Goal: find the strain along [100] under uniaxial stress that gives NbCrN2 (P4/mmm) a uniaxial stress of -5.55 GPa, to within 1.00 GPa. Method: PBEsol in Quantum ESPRESSO. The available settings are -3, -1.5, +1.5 and +3 %. No other values can be run.

First run: +3 %. Result: 11.26 GPa. So far the value is too high. Physics helps here: more stretching needs more tensile stress. The next run therefore uses +1.5 % and gives 5.86 GPa. The last two runs define a straight line. It meets the target at roughly -1.7 %. At -1.5 %, the nearest setting, we get -6.14 GPa. The tolerance is met, and no further run is needed.